**Target lattice parameter b of Ba3Ti2SnO9 (Cmmm): scan over pressure**

Calculations with CHGNet 0.3.0+D3(BJ) in the chgnet package were run for Ba3Ti2SnO9 (Cmmm) to find the pressure giving a lattice parameter b of 17.01 Å, within 0.02 Å. Only the settings 0, 2.5, 5 and 10 GPa were accessible to the calculations.

The first run, at 0 GPa, gave 17.19 Å. Because pressure usually shortens the lattice parameters, a value that was too high pointed towards 2.5 GPa. The run at 2.5 GPa gave 17.10 Å. Drawing a straight line through the last two results gave about 5.0 GPa for the target. The run at 5 GPa, the nearest possible setting, gave 17.02 Å. This met the requirement, and no further runs were made.